The mean nearest-neighbour distance of HfSiC2 (P-4m2) is to be brought to 2.0247 Å, with a tolerance of 0.0020 Å, by varying the biaxial strain in the (001) plane. All values are obtained from PBE calculations in GPAW 26.7.0. Only a limited set of settings is available for the calculations, namely -2, -1, 0, +1 and +2 %.

A starting value of 1.9995 Å is obtained at -1 %. It is known that stretching a crystal usually moves its atoms apart. With the current value too low, the setting is therefore moved to +1 %, and 2.0164 Å is obtained. Drawing a straight line through the two most recent results places the target at about +2.0 %. The calculation is carried out at +2 %, the setting closest to this, giving 2.0243 Å. Since this lies within the tolerance, no further run is needed.